## Candidates among crystals of space group P4/nmm with a prescribed minimum direct gap

Among 12 crystals of space group P4/nmm, a crystal with a minimum direct gap of 1.63 eV, within 0.06 eV, is sought. Calculations with LDA in Quantum ESPRESSO are carried out for one candidate after another. All calculations were performed on structures previously relaxed with rev-vdW-DF2. The mean atomic mass of each candidate is already known and is listed below.

| candidate | mean atomic mass (u) |
|---|---|
| BaGeCl4 | 58.63 |
| PbIF | 117.70 |
| GePbO2 | 77.96 |
| ZnSnO2 | 54.02 |
| SrGeCl4 | 50.34 |
| SnO | 67.35 |
| CaGeCl4 | 42.42 |
| MgGeO2 | 32.23 |
| SnPbO2 | 89.48 |
| Pb2SeS | 131.36 |
| CaPbCl4 | 64.85 |
| TlF | 111.69 |

Earlier results for crystals of space group P4/nmm show that those with a higher mean atomic mass mostly have a smaller minimum direct gap. This was used to guide the choice of candidates. The first candidate is CaGeCl4, and its minimum direct gap comes out as 3.10 eV. The last value lies above the target. Moving to a higher mean atomic mass, SnPbO2 (89.48 u) is calculated, and 1.58 eV is obtained. The target 1.63 eV is thereby met, so this crystal was taken as the one looked for.